At which thickness of a film with (0001) faces does the surface energy of WSn2 (P6_222) come to 0.932 J/m², within 0.006 J/m²? We answered this with PET-OMAD-S calculations in UPET. Only 7.5, 10, 12.5 and 15 Å are available as settings for the runs.

At 15 Å, the result is 0.804 J/m².

An extreme setting was tried first. It gave a value that was too low, which left settings on one side only. The second run, with 12.5 Å, gave 0.813 J/m².

The step was in the right direction but too short. A run at 10 Å gives 0.841 J/m².

The value moved toward the target but did not reach it. The next run, at 7.5 Å, gives 0.930 J/m².

The target was 0.932 J/m², and this result is within the tolerance. The search ended after four runs.